This section determines, by PET-OMAD-S calculations in UPET, the share of Au replaced by Ag that brings the elastic constant C11 of CuAu5Sn6 (R-3) to 86 GPa with a tolerance of 1 GPa. The set of permitted settings is limited to 0, 60, 80 and 100 %, and any run must use one of these.

Starting at 60 % yields 95 GPa. This is above the target, and a single run does not show which way to move, so a second run is made at 100 %. It gives 83 GPa. Since the target falls between the values at 60 % and 100 %, a run at 80 %, which sits between them, comes next. This gives 88 GPa. None of the available settings gives a result within tolerance. The nearest is 80 %, at 88 GPa. The target, 86 GPa, lies between the results for the neighbouring settings 80 % and 100 %, and a straight line between these reaches it at about 88 %.